### Screening of selenium-doped crystals for a target substitution energy

Which of 13 selenium-doped crystals has a substitution energy of -1.43 eV within 0.30 eV? To answer this, candidates were calculated one after another using r2SCAN as implemented in the unnamed code. Each candidate's distance to the site's neighbours is already known from earlier calculations, and the values are tabulated as follows.

```
candidate	crystal structure	defect	mean distance to neighbours (Å)
ZnCd2Hg3Te3S3	Cm	Se-doped, cell of 36 atoms	2.444
Nb4O5	P4_2/nmc	Se-doped, cell of 36 atoms	2.436
PbO2	Pa-3	Se-doped, cell of 24 atoms	2.609
MgWO4	P2/c	Se-doped, cell of 24 atoms	2.291
GaAs	Pa-3	Se-doped, cell of 32 atoms	2.594
Ga6In2Sb3As5	P3m1	Se-doped, cell of 48 atoms	2.663
Y2C3N6	C2/m	Se-doped, cell of 33 atoms	1.795
Y3BiO3	C2/m	Se-doped, cell of 28 atoms	2.756
ZnS	zinc blende	Se-doped, cell of 32 atoms	2.427
CaCdBiF	P4/nmm	Se-doped, cell of 32 atoms	3.003
ZnAg2SiS4	Pc	Se-doped, cell of 32 atoms	2.516
Sr3Ti2O7	I4/mmm	Se-doped, cell of 48 atoms	2.410
HgTe	zinc blende	Se-doped, cell of 32 atoms	2.985
```

The choice of the next candidate draws on earlier results for selenium-doped crystals, in which a larger distance to the site's neighbours was mostly accompanied by a lower substitution energy.

For Se-doped PbO2, taken first, the result is 3.18 eV.

The value lies above the target. The next candidate, Se-doped CaCdBiF, has a larger distance to the site's neighbours of 3.003 Å and yields -1.25 eV.

Its value matches the target of -1.43 eV within the tolerance, so this is the crystal being looked for.